Which of 12 crystals that contain nitrogen has a bulk modulus of 298 GPa, within 9 GPa? To find out, we run PBEsol calculations in the unnamed code, one candidate per run.

From earlier calculations we already know the volume per atom of each candidate:

| candidate | structure | volume per atom (Å³) |
|---|---|---|
| TiMoN | P3m1 | 11.9 |
| NbVN2 | P-6 | 9.5 |
| Mg2TaN3 | C2/m | 10.3 |
| ZrSi5N8 | R-3m | 9.2 |
| YSc4N5 | Immm | 11.8 |
| LiMg4B3N6 | Im-3m | 10.3 |
| Li5ZrAs2N | P4/mmm | 14.9 |
| Al4GaB7N12 | P3m1 | 7.8 |
| ThY3N4 | Pm-3m | 15.1 |
| TiNbCN | C2/m | 10.2 |
| Mg2Ni3N | R-3m | 11.4 |
| Ta2W2CN3 | P3m1 | 10.4 |

We can lean on earlier results here. For crystals that contain nitrogen, a larger volume per atom mostly comes with a lower bulk modulus.

Our first calculation is for ThY3N4, which comes to 178 GPa.

This undershoots. The search turns to YSc4N5, whose volume per atom is smaller at 11.8 Å³. The result is 201 GPa.

Below the target. Next is NbVN2, whose volume per atom is smaller at 9.5 Å³, giving 340 GPa.

If the change between the last two results were linear, the target would sit at a volume per atom of about 10.2 Å³. Among those left, TiNbCN is closest at 10.2 Å³. It gives 301 GPa.

So this is the crystal we were looking for.